Screening of crystals that contain sodium for a chosen formation energy

The question here is which of 11 crystals that contain sodium has a formation energy of -0.9454 eV/atom, within 0.1000 eV/atom. I calculated the formation energy for one candidate at a time with r2SCAN in VASP.

I list below the mean nearest-neighbour distance of the candidates, as known from earlier calculations.

\begin{tabular}{lrr}
\hline
candidate & structure & mean nearest-neighbour distance (Å) \\
\hline
NaLiTa2O6 & Cmmm & 2.07 \\
NaAsIN & R3m & 2.53 \\
NaIn3 & Cu3Au type & 3.28 \\
KNaPb7 & P3m1 & 3.37 \\
NaInSe2 & R-3m & 2.83 \\
KNaTaNbO6 & F-43m & 2.15 \\
BaNa2IN & P4/mmm & 2.74 \\
NaVMnF6 & P4\_2nm & 1.99 \\
Na9Sn4 & Cmcm & 3.11 \\
Na2O & antifluorite & 2.38 \\
NaNO2 & Imm2 & 1.56 \\
\hline
\end{tabular}

Earlier results show a tendency among crystals that contain sodium: a larger mean nearest-neighbour distance mostly goes with a higher formation energy. This served as a guide for the choice.

A first calculation for KNaTaNbO6 gave -2.8577 eV/atom. As the result was below the target, the next candidate needed a larger mean nearest-neighbour distance. Na9Sn4, with 3.11 Å, gave -0.2503 eV/atom. A straight line through the last two results put the target at a mean nearest-neighbour distance of about 2.85 Å. Of the remaining candidates, NaInSe2 came nearest (2.83 Å) and gave -1.0116 eV/atom. That places the crystal within the tolerance, and the search among the candidates ended there.